### Search over strain along [0001] under uniaxial stress for a wanted uniaxial stress of Al3AsP2 (P3m1)

The uniaxial stress of Al3AsP2 (P3m1) is to reach -1.0 GPa within 0.2 GPa. The strain along [0001] under uniaxial stress needed is found by calculations with PBEsol in GPAW 26.7.0. Runs are possible only at -1.5, -0.75, +0.75 and +1.5 %.

The first run, at +0.75 %, gives 1.0 GPa.

It is known that more stretching needs more tensile stress. With the value too high, this favours -1.5 %, which gives -2.1 GPa.

By a straight line through the last two runs, the target lies at about -0.70 %. Run at -0.75 %, the nearest available: -1.0 GPa.

That matches -1.0 GPa within tolerance, and the search stops here, after three runs.